Goal: a density of 4.87 g/cm³ for CsAgF3 (I4/mcm), within 0.02 g/cm³, by adjusting the biaxial strain in the (001) plane. Calculations: PBE, GPAW 26.7.0. The only settings available for runs are 0, +1.5, +3 and +4.5 %.

I started at 0 %, which gives 5.22 g/cm³. The result so far is too high. Since stretching a crystal usually lowers its density, I moved to +1.5 %, which gives 5.11 g/cm³. By a straight line through the two latest results the target lies at about +4.8 %. At +4.5 %, the closest available, I get 4.87 g/cm³. That is within the tolerance, so the search ends here.